### Screening crystals of three elements for a target volume per atom

We sought, among 15 crystals of three elements, a crystal with a volume per atom of 23.63 Å³ to within 0.50 Å³. Candidates were calculated one after another with PBE using VASP. The mean atomic mass of each candidate is already known and is listed below.

```
candidate  structure  mean atomic mass (u)
Cr2Mo3B       P4_132                    67
MnFe2Ni         P4mm                    56
ZrNbFe4        F-43m                    68
TaNbO4        Pmn2_1                    56
Cu5PdSn2        Pmm2                    83
V4FeSi        P4/mcc                    48
InCd2O          Cmcm                    89
AlGa2In         Pmmm                    70
Zn2AsBr         R-3m                    71
Lu2ScTl9       P-3m1                   186
LaRu2As2      I4/mmm                    98
Y3CoAu5          R-3                   146
La3Ga2Ni2       Pbcm                    96
ZrTa3C4         Pmmm                    85
ZrHfSi2       Pmc2_1                    81
```

For crystals of three elements, earlier results indicate that the volume per atom is mostly larger where the mean atomic mass is higher. The search made use of this relation.

We began with LaRu2As2, for which the volume per atom is 19.20 Å³.

Since the result is too low, Y3CoAu5, whose mean atomic mass is higher at 146 u, was calculated next, giving 20.90 Å³.

To raise the result, we selected a crystal with a higher mean atomic mass: Lu2ScTl9, at 186 u. Its calculation yields 26.53 Å³.

With the target set at 23.63 Å³, the search did not yield a matching crystal. The rule applied throughout, together with the results obtained, constrains the mean atomic mass of the wanted crystal to lie between 146 u and 186 u. None of the candidates not yet examined falls in this window, and the best approximation remains Y3CoAu5, with 20.90 Å³.